### Adjusting biaxial strain in the (100) plane to reach a set minimum direct gap for AlGa2InO6 (Cm)

Calculations with PBE0@PBE in GPAW serve to determine the biaxial strain in the (100) plane at which AlGa2InO6 (Cm) reaches a minimum direct gap of 4.530 eV, within 0.005 eV. Before these calculations, all structures were relaxed with PBE. The accessible settings are limited to 0, +0.5, +1 and +1.5 %, and no intermediate values can be run.

A first run at +1.5 % yields 4.457 eV. Because the opening run used the extreme setting and fell short of the target, the remaining options all lie on one side of it. Next in line is +1 %, with a result of 4.494 eV. A straight line through the last two runs reaches the target at about +0.51 %. The nearest available setting is +0.5 %, which gives 4.530 eV. That result lies within the tolerance, so the search stops here after three runs.